Finding the pressure that gives CaSe (rock salt) a target Young's modulus

To find the pressure that brings the Young's modulus of CaSe (rock salt) to 96.3 GPa (within 0.8 GPa), I ran a series of PET-OMAD-S calculations with UPET 0.3.1. The choice is limited to 0, 1, 2 and 4 GPa, so any answer has to be one of those.

A first calculation at 1 GPa comes out at 83.1 GPa.

Too low, but a single run doesn't show the trend. A second run at 4 GPa gives 95.8 GPa. That is within the tolerance, so the search stops here.